The aim was to find, among 13 crystals that contain silicon, a crystal with an effective hole mass of 2.104 mₑ within 0.090 mₑ. Calculations used r2SCAN in VASP, one candidate after another. All structures were first relaxed with PBEsol.

The candidates and their band gap, taken from earlier calculations, are given below.

```
candidate           band gap (eV)
Mg2ZnAl2Si3N8 (Pm)            2.6
ZrHfSiGeO8 (P2)               4.8
Si3GeC4 (Cm)                  2.7
SiSn3O8 (Immm)                2.1
ZrSiGe2O8 (P3m1)              4.0
SiGeO4 (I4_1/amd)             2.9
Si6GeSn5 (Cm)                 0.4
Mg2SiSnO6 (R3)                4.3
Tl2HgSiTe4 (I-42m)            0.5
HfSi5C6 (P3m1)                1.3
LuScSi2O7 (C2)                5.4
Si9Ge (Cm)                    0.8
Sc2GaInSi4O14 (C2)            4.6
```

We guided the choice by a trend seen in earlier results for crystals that contain silicon. Those with a larger band gap mostly show a larger effective hole mass. The first candidate is Tl2HgSiTe4. Its effective hole mass is 0.416 mₑ. To raise the result, we chose ZrSiGe2O8, whose band gap is larger (4.0 eV). This gives 2.063 mₑ. Its value matches 2.104 mₑ within the tolerance, so this crystal is the one we looked for.